For ThSO (P4/nmm), the thickness of a film with (100) faces is sought at which the ionisation energy equals 4.74 eV to within 0.09 eV. The calculations use PBEsol in the unnamed plane-wave code. Only the settings 3.9, 5.9, 7.9 and 9.8 Å are available for runs.

The first run, at 7.9 Å, gives 4.99 eV. As the value is above the target and one run cannot show the direction, the next run is at 9.8 Å. The result is 4.76 eV. This meets the target: at 9.8 Å, the value is 4.76 eV. In all, two runs were made.